In this example, the question is which of 10 crystals of space group P3m1 has a density of 5.06 g/cm³, within 0.20 g/cm³. We calculate the density for one candidate at a time, using r2SCAN+D3(BJ) in the unnamed plane-wave code.

To guide the choice, the table below gives the known mean atomic mass for every candidate.

<table>
<tr><th>candidate</th><th>mean atomic mass (u)</th></tr>
<tr><td>W2SeS3</td><td>90.47</td></tr>
<tr><td>SnSeS</td><td>76.58</td></tr>
<tr><td>TaWMoS6</td><td>72.57</td></tr>
<tr><td>Mg3Te2Se</td><td>67.85</td></tr>
<tr><td>Pt4Te7S</td><td>142.13</td></tr>
<tr><td>Al2InAsN2</td><td>45.29</td></tr>
<tr><td>WMoSe3S</td><td>91.46</td></tr>
<tr><td>Sc2TeSe</td><td>74.12</td></tr>
<tr><td>W2Te3Se</td><td>138.24</td></tr>
<tr><td>Zn2BeTeSe2</td><td>70.89</td></tr>
</table>

What do earlier results for crystals of space group P3m1 tell us? Mostly, a higher mean atomic mass goes together with a higher density, and we will let this guide the choice.

1. The first candidate is Al2InAsN2, and its density comes out as 4.80 g/cm³.
2. Because the result is too low, we choose Mg3Te2Se, whose mean atomic mass of 67.85 u is higher. Its result is 3.68 g/cm³.
3. The result for Mg3Te2Se moved away from the target, against the rule of thumb. So mean atomic mass is not all that counts, and the search continues. Because the result is too low, we choose W2SeS3, whose mean atomic mass of 90.47 u is higher. Its result is 8.09 g/cm³.
4. Next, we draw a straight line through the last two results. It meets the target near a mean atomic mass of 74.93 u, so we take Sc2TeSe, the closest remaining candidate at 74.12 u, and get 5.00 g/cm³.

Here we have found the crystal we wanted, after four runs.